What biaxial strain in the (010) plane puts the in-plane stress of MgCd3Se2S2 (Amm2) at 1.5 GPa? Within 0.2 GPa is good enough. We try settings one by one with SevenNet-0 in SevenNet. The choices are -2.4, -1.2, +1.2 and +2.4 %. Those are the only settings we can run.

First run: +1.2 %. Result: 0.9 GPa. Our value is too low. Because more stretching needs more tensile stress, the next step is +2.4 %. It gives 1.8 GPa. No setting hits the target. 1.5 GPa falls between the results of +1.2 % and +2.4 %, which are neighbours. Both miss the tolerance. +2.4 % comes closest, at 1.8 GPa. Drawing a line between them, we would hit the target near +2.0 %.